The volume per atom of LiMnO2 (Fddd) should come to 8.96 Å³, within 0.01 Å³. Calculations in VASP with PBEsol show at which biaxial strain in the (001) plane this happens. Runs are possible only at -2.25, -1.5, -0.75 and 0 %.

A run at 0 % opens the search with 9.00 Å³.

The value so far is too high. Since stretching a crystal usually gives it more volume, the next run uses -0.75 %. It gives 8.96 Å³.

That is within the tolerance. The search ends after two runs.